A search of crystals of three elements by maximum zone-centre phonon frequency without LO shift

There are 10 crystals of three elements to choose from. The target is a maximum zone-centre phonon frequency without LO shift of 372.30 cm⁻¹, with a tolerance of 20.00 cm⁻¹. The candidates are calculated one after another with PBEsol in VASP.

Earlier calculations provide the volume per atom of all candidates. These values are listed below.

<table>
<tr><th>candidate</th><th>structure</th><th>volume per atom (Å³)</th></tr>
<tr><td>CsAg2Br3</td><td>Cmcm</td><td>32.99</td></tr>
<tr><td>Li2BrCl</td><td>P3m1</td><td>22.25</td></tr>
<tr><td>Ge2N2O</td><td>Cmc2_1</td><td>13.85</td></tr>
<tr><td>Zn2SiO4</td><td>spinel</td><td>9.71</td></tr>
<tr><td>Li3SbO4</td><td>I4/mmm</td><td>9.17</td></tr>
<tr><td>Sn2PbSe3</td><td>P-3m1</td><td>26.97</td></tr>
<tr><td>Hf2P2S</td><td>P-3m1</td><td>17.61</td></tr>
<tr><td>TaMn2Al</td><td>Heusler</td><td>13.02</td></tr>
<tr><td>SiSn3O8</td><td>P2</td><td>10.82</td></tr>
<tr><td>Al2CoNi</td><td>P2/m</td><td>12.07</td></tr>
</table>

We use a trend to guide the search. For crystals of three elements, earlier results link a larger volume per atom to a lower maximum zone-centre phonon frequency without LO shift in most cases.

I started with SiSn3O8. The calculation gives 756.01 cm⁻¹. This is too high. The next choice is Li2BrCl, which has a larger volume per atom of 22.25 Å³. Its result is 373.66 cm⁻¹. The target of 372.30 cm⁻¹ is met within the tolerance. The search over crystals took two runs.